This section determines the strain along [010] under uniaxial stress at which the effective hole mass of MgCd2SnO4 (Amm2) reaches 0.755 mₑ, within 0.007 mₑ. The answer is obtained from PBE+D3(BJ) calculations in CP2K. Structural relaxation preceded the calculations and was carried out with r2SCAN+D3(BJ). The available runs are restricted to the settings -2, -1, 0, +1 and +2 %.

The search starts at 0 %, where the result is 0.687 mₑ. As the value is too low and its dependence on the setting is not yet known, the next run is placed at −1 %. It gives 0.656 mₑ. The last two results, joined by a straight line, reach the target at roughly +2.2 %. At +2 %, the nearest available setting, the result is 0.753 mₑ. The value is within the tolerance of the target, so the search stops here, after three runs in total.